## Minimum direct gap across crystals that contain cadmium

Which of 14 crystals that contain cadmium has a minimum direct gap of 3.3 eV, within 0.1 eV? Candidates are calculated one at a time with LDA in GPAW 26.7.0. No relaxation was part of these runs. The structures had already been relaxed with PBEsol.

Already available for every candidate is the mean atomic mass, listed here.

```
candidate,structure,mean atomic mass (u)
AlCd2AgTe4,I-42m,108.8
Be3CdSeS3,P3m1,39.3
MgCdTe2,I-42d,98.0
Cd2SeS,P3m1,84.0
CsCdN3O6,R3,34.8
GaInCdO4,R3m,51.6
CsCdAs3O6,R3,51.5
Zn2CdSeS2,Imm2,64.4
MgZnCdO3,P3m1,41.7
ZnGa4CdO8,F-43m,41.8
MgZn2CdTe4,Pm,97.2
Mg3Cd3SeS5,P3m1,54.1
CdPbSeS,R3m,107.7
SrCdS2O8,Amm2,32.7
```

Among crystals that contain cadmium, a higher mean atomic mass has mostly gone with a smaller minimum direct gap in earlier results, so the choice is made with that in mind.

First candidate: AlCd2AgTe4, with a minimum direct gap of 0.7 eV. With the value too low, SrCdS2O8 comes next for its lower mean atomic mass of 32.7 u, and it gives 3.2 eV. That matches the target within tolerance, and the search ends with this crystal.